Searching among crystals of four elements for a given formation energy

Which of the 12 crystals of four elements has a formation energy of -0.46 eV/atom, within 0.10 eV/atom? We calculate the formation energy of one candidate after another with PBEsol in VASP.

The following table gives the volume per atom of every candidate, as found in earlier calculations.

| candidate | structure | volume per atom (Å³) |
|---|---|---|
| Hg2PbTeSe2 | Immm | 26.38 |
| GaInNiTe4 | I-4 | 28.83 |
| HfSi2GeO8 | Pmm2 | 9.41 |
| Cd2Pb6Se5S3 | Pm | 25.80 |
| TiTaNb2O8 | Pmmm | 11.41 |
| MnFeNi3Pt3 | Pmm2 | 12.72 |
| Fe6Ni2As3P | Pm | 11.58 |
| MgZnSi2O6 | I222 | 14.10 |
| Al2Ga2AsN3 | Fmm2 | 13.25 |
| Ti3WSi2Ge2 | Pmm2 | 15.04 |
| NaHgAs3O6 | R3 | 18.72 |
| BaFeCoAs2 | I-4m2 | 18.94 |

For crystals of four elements, earlier results indicate that the volume per atom and the formation energy mostly rise together, with a larger volume per atom going with a higher formation energy. We let this guide the search.

Beginning with MgZnSi2O6, we find a formation energy of -2.59 eV/atom. As this falls short, the next choice is GaInNiTe4, whose volume per atom of 28.83 Å³ is larger, and its result is -0.17 eV/atom. The linear estimate from the last two results is a volume per atom of roughly 27.06 Å³. Among those left, Hg2PbTeSe2, at 26.38 Å³, is nearest, and its calculation gives -0.19 eV/atom. The value is too high. A smaller volume per atom should help, so we take Cd2Pb6Se5S3, whose volume per atom is 25.80 Å³, and obtain -0.51 eV/atom. The search is thus finished after four runs, since this crystal is the one we set out to find.